Films that contain indium: search for a prescribed surface energy

Calculations with r2SCAN+D3(BJ)-ATM in the unnamed code are carried out on 12 films that contain indium, one at a time, to find one with a surface energy of 0.95 J/m², within 0.09 J/m².

The table below lists the previously calculated mean nearest-neighbour distance for each of the candidates.

\begin{tabular}{lrrr}
\hline
candidate & crystal structure & film & mean nearest-neighbour distance (Å) \\
\hline
GaInF6(11-20) & R-3 & 12.9 Å & 1.888 \\
In2O3(010) & Pbcn & 5.5 Å & 2.079 \\
InN(10-10) & wurtzite & 9.2 Å & 2.094 \\
In4CdSb4S(11-20) & R3m & 9.1 Å & 2.713 \\
AlGa4InN6(010) & Cm & 9.8 Å & 1.898 \\
InAgSe2(110) & I-42d & 8.6 Å & 2.561 \\
Y2ScInN4(010) & C2/m & 5.0 Å & 2.188 \\
GaIn4P5(11-20) & R3m & 6.1 Å & 2.469 \\
Al2GaInN4(100) & I-4 & 11.4 Å & 1.880 \\
YScInN3(010) & Imm2 & 7.1 Å & 2.285 \\
Sc4InN5(110) & I4/mmm & 9.1 Å & 2.196 \\
In2AgAsSe2(100) & I-4m2 & 10.7 Å & 2.593 \\
\hline
\end{tabular}

In earlier results for films that contain indium, those with a larger mean nearest-neighbour distance have mostly shown a lower surface energy. The search makes use of this relation when selecting candidates. AlGa4InN6(010) is taken as the first candidate. The calculated surface energy is 2.01 J/m². Since the result exceeds the target, the next candidate should have a larger mean nearest-neighbour distance. Sc4InN5(110), at 2.196 Å, is selected and yields 1.44 J/m². A straight line through the last two results places the target at a mean nearest-neighbour distance of about 2.452 Å. Of the remaining candidates, GaIn4P5(11-20) comes closest, at 2.469 Å, and gives 0.87 J/m². This crystal meets the criterion, and no further candidates need to be examined.